Target minimum direct gap for CdS (zinc blende): a search over the strain along [111] under uniaxial stress

This section describes how I searched for the strain along [111] under uniaxial stress at which the minimum direct gap of CdS (zinc blende) equals 2.533 eV within 0.004 eV, with calculations at the DD-r2SCANH level in VASP 6.6.1. Prior to these calculations, the crystal structures were relaxed with r2SCAN. Only 0, +0.8, +1.6 and +2.4 % can be used as settings.

A first run at 0 % results in 2.617 eV. First run: an extreme setting, and the value is too high. There is nothing further out in that direction, so the search moves the other way. +1.6 % gives 2.562 eV. A linear estimate from the last two points gives about +2.44 %, so I chose the nearest available setting, +2.4 %. This yields 2.532 eV. The value is within the tolerance, so the search was complete after three runs.